At which biaxial strain in the (010) plane does the band gap of VReMo2S8 (Imm2) reach 0.31 eV within 0.04 eV? Determined by calculations with rev-vdW-DF2 in VASP 6.6.1. The available settings are limited to -2.4, -1.2, 0, +1.2 and +2.4 %.

The first run, at 0 %, gives 0.62 eV. The value is too high, and the direction is not yet known. A second run at -1.2 % gives 0.74 eV. By a straight line through the last two runs, the target lies at about +3.1 %. Run at +2.4 %, the nearest available: 0.25 eV. Since the target falls between the runs at 0 % and +2.4 %, +1.2 % is next. It gives 0.43 eV. The target 0.31 eV lies between the results for +1.2 % and +2.4 %, yet both miss the tolerance. The nearest is +2.4 %, at 0.25 eV. Interpolating linearly gives roughly +2.0 %.

All runs, in the order made:

```
strain (%)  band gap (eV)
0                    0.62
-1.2                 0.74
2.4                  0.25
1.2                  0.43
```